Using PET-MAD-S 1.6 in UPET 0.3.1, we calculate the transverse speed of sound of one candidate after another from 10 crystals that contain phosphorus until one comes within 0.070 km/s of 3.508 km/s. The following table shows the mean nearest-neighbour distance of the candidates, as found in earlier calculations.

| candidate | structure | mean nearest-neighbour distance (Å) |
|---|---|---|
| Al2GaInSbAsP2 | Pm | 2.46 |
| Al5SbAs3P3 | Cm | 2.42 |
| NaSnP | P6_3mc | 2.71 |
| Na9Sb2P | Immm | 3.03 |
| Al2Ga4AsP5 | Pmm2 | 2.37 |
| Al3AsPN | Imm2 | 2.19 |
| Al3B2As3P2 | R3m | 2.20 |
| Ga2In4Sb3P3 | C2 | 2.52 |
| Al2AsP | P2_1/m | 2.38 |
| AlGa2As2P | P1 | 2.41 |

Earlier results for crystals that contain phosphorus show that those with a larger mean nearest-neighbour distance mostly have a lower transverse speed of sound. This guides the choice of the next candidate.

We start with Na9Sb2P. Its transverse speed of sound is 2.359 km/s.

The result is below the target. We therefore move to a smaller mean nearest-neighbour distance and take Ga2In4Sb3P3 (2.52 Å), which gives 2.358 km/s.

Here the rule of thumb fails, as Ga2In4Sb3P3 is further from the target. Since mean nearest-neighbour distance is not all that counts, we proceed with the search. Since the value falls short of the target, the next candidate should have a smaller mean nearest-neighbour distance. This is Al3AsPN, at 2.19 Å, which yields 4.306 km/s.

From the last two results, a straight line suggests a mean nearest-neighbour distance of about 2.33 Å. The remaining candidate closest to this is Al2Ga4AsP5 (2.37 Å), giving 3.541 km/s.

The result fits the target, so this is the crystal in question. In all, four runs were made.